The question is which of 10 crystals of space group Pm that contain phosphorus has a formation energy of -0.326 eV/atom, within 0.010 eV/atom. The formation energy is calculated with PBE in SIESTA 5.4.2, one candidate at a time. For each candidate, the volume per atom is known from previous calculations:

| candidate | volume per atom (Å³) |
|---|---|
| Al2Ga2Sb3P | 28.046 |
| AlGa3SbAs2P | 24.981 |
| In8Sb3P5 | 30.326 |
| Al2Ga6Sb2AsP5 | 23.818 |
| Si5GeP8 | 20.829 |
| In4Sb2AsP | 32.297 |
| TaNbP2O10 | 13.407 |
| Rb2Cd8As5P | 27.802 |
| Al5Ga2InAs6P2 | 23.910 |
| Al4SbAs2P | 24.732 |

In earlier results for crystals of space group Pm that contain phosphorus, the formation energy was mostly higher where the volume per atom was larger. I took this as the guide for the search. TaNbP2O10 comes first. The calculation gives -2.178 eV/atom. Since the value is too low, the next choice is Al2Ga2Sb3P, whose volume per atom is larger at 28.046 Å³. The result is -0.196 eV/atom. The linear estimate from the last two results is a volume per atom of about 27.086 Å³. The closest remaining candidate is Rb2Cd8As5P, at 27.802 Å³, giving -0.254 eV/atom. That is too high, so the next candidate has a smaller volume per atom: AlGa3SbAs2P, at 24.981 Å³. It gives -0.322 eV/atom. So this crystal is the one that was wanted, and no further candidates need to be checked.